For TaNbO5 (Pm), the density depends on pressure. The aim is a value of 6.82 g/cm³, within 0.05 g/cm³. The calculations are done with PET-MAD-S 1.6+D3(BJ) in UPET 0.3.1. The settings at which a calculation may be performed are restricted to 0, 4, 8 and 12 GPa.

Start at 12 GPa. The result is 7.05 g/cm³. So far the result was too high. It is known that pressure raises the density. That pointed to 4 GPa as the next setting. The run gave 6.24 g/cm³. The last two runs give a straight line. That line hits the target at roughly 9.7 GPa. So the next run is at 8 GPa. It yields 6.79 g/cm³. The target is met within the tolerance. That ends the search after three runs.